Using PBE in GPAW 26.7.0, we look for the strain along [110] under uniaxial stress that brings the uniaxial stress of NaF (rock salt) to -0.7 GPa, within 0.1 GPa. The set of possible runs is fixed: -2, -1, +1 and +2 %.

At +1 %, the first value obtained is 0.7 GPa.

So far the result is too high, and we know that more stretching needs more tensile stress. That points to -1 % as the next setting. It gives -0.7 GPa. The result lies within the tolerance, which ends the search after two runs.